Out of 12 crystals that contain hafnium, the aim was to find one with a band gap of 1.3 eV, allowing 0.1 eV. Candidates were calculated one after another with r2SCAN+rVV10 in the unnamed plane-wave code.

The formation energy of each candidate was already known from earlier calculations and is listed below.

```json
[
  {"candidate": "SrHfAl2O6", "structure": "R32", "formation energy (eV/atom)": -3.35},
  {"candidate": "CaHfN2", "structure": "I4_1/amd", "formation energy (eV/atom)": -1.78},
  {"candidate": "HfSi5C6", "structure": "P3m1", "formation energy (eV/atom)": -0.25},
  {"candidate": "HfTiPb2O6", "structure": "P4mm", "formation energy (eV/atom)": -2.71},
  {"candidate": "Ba2HfTiO6", "structure": "Pmm2", "formation energy (eV/atom)": -3.60},
  {"candidate": "HfO2", "structure": "Pnma", "formation energy (eV/atom)": -3.78},
  {"candidate": "HfTiSi2Ge2", "structure": "F222", "formation energy (eV/atom)": -0.45},
  {"candidate": "CaHf2PbO6", "structure": "Imm2", "formation energy (eV/atom)": -3.24},
  {"candidate": "HfSiSn2O8", "structure": "Cmmm", "formation energy (eV/atom)": -2.57},
  {"candidate": "HfS2", "structure": "CdI2 type", "formation energy (eV/atom)": -1.88},
  {"candidate": "BaHf2PbO6", "structure": "Imm2", "formation energy (eV/atom)": -3.27},
  {"candidate": "HfCdN2", "structure": "P3m1", "formation energy (eV/atom)": -1.02}
]
```

The choice was guided by earlier results for crystals that contain hafnium: among them, a higher formation energy mostly came with a smaller band gap.

1. Starting with HfTiPb2O6, we found a band gap of 2.8 eV.
2. Since the last result was too high, a candidate with a higher formation energy was taken. For CaHfN2 (−1.78 eV/atom), 0.5 eV was obtained.
3. From the last two results, a linear estimate gave a formation energy of about −2.10 eV/atom. Of those not yet calculated, HfS2 was nearest at −1.88 eV/atom. It gave 1.3 eV.

This crystal fell within the tolerance, so the search was complete after three runs.